The band gap of crystals that contain indium and the search for a match

Among 11 crystals that contain indium, we seek one whose band gap is 0.547 eV, within 0.040 eV. Calculations with LDA (VWN) in FLEUR check the candidates one at a time. Before these calculations, the structures had been relaxed with PBE+D3(BJ). The mean atomic mass of every candidate is already known. The table lists it.

```
candidate  structure  mean atomic mass (u)
InS        NiAs type                 73.44
HfIn2CdO4      P-3m1                 73.07
InSbTe2Se        R3m                114.15
LiInPCl          R3m                 47.05
GaInTeSe         R3m                 97.78
InSbSe3          R3m                 94.70
In2BiSb         P4mm                140.09
In2Bi2Te3       R-3m                147.20
GaIn3S4         P3m1                 67.80
GaInS2         P-6m2                 62.17
In2BrClO2       Pmm2                 62.83
```

A rule of thumb guides the next pick. In earlier results for crystals that contain indium, those with a higher mean atomic mass mostly have a smaller band gap.

We start with LiInPCl. The result is 0.893 eV. To bring the value down, we need a higher mean atomic mass. GaIn3S4 has 67.80 u and gives 0.549 eV. This crystal is the one that was sought, and the search stops.